Using r2SCAN in GPAW, we calculated the minimum direct gap of one candidate at a time, looking among 12 crystals of space group P4mm for a value of 0.58 eV within 0.06 eV. We took the crystal structures as previously relaxed with rev-vdW-DF2. The mean atomic mass of each candidate was already known and was listed in the table below.

<table>
<tr><th>candidate</th><th>mean atomic mass (u)</th></tr>
<tr><td>GeSnO2</td><td>56</td></tr>
<tr><td>LiAsO2</td><td>28</td></tr>
<tr><td>PtGeO2</td><td>75</td></tr>
<tr><td>PbSnS2</td><td>98</td></tr>
<tr><td>ZnSnO2</td><td>54</td></tr>
<tr><td>LiPO2</td><td>17</td></tr>
<tr><td>SnPbSe2</td><td>121</td></tr>
<tr><td>CuSn2SbBr8</td><td>88</td></tr>
<tr><td>CdSn3S4</td><td>75</td></tr>
<tr><td>LiBiO2</td><td>62</td></tr>
<tr><td>CdSnO2</td><td>66</td></tr>
<tr><td>LiSbO2</td><td>40</td></tr>
</table>

For crystals of space group P4mm, earlier results indicated that a higher mean atomic mass mostly went with a smaller minimum direct gap. We used this to choose among the candidates.

1. Starting with LiPO2, we found a minimum direct gap of 1.72 eV.
2. The last value exceeded the target, so CdSnO2, with its higher mean atomic mass of 66 u, was calculated next, giving 1.31 eV.
3. Since the last result was too high, a candidate with a higher mean atomic mass was taken. For CuSn2SbBr8 (88 u), 0.56 eV was obtained.

With the value inside the tolerance around the target of 0.58 eV, this crystal was the answer, found after three runs.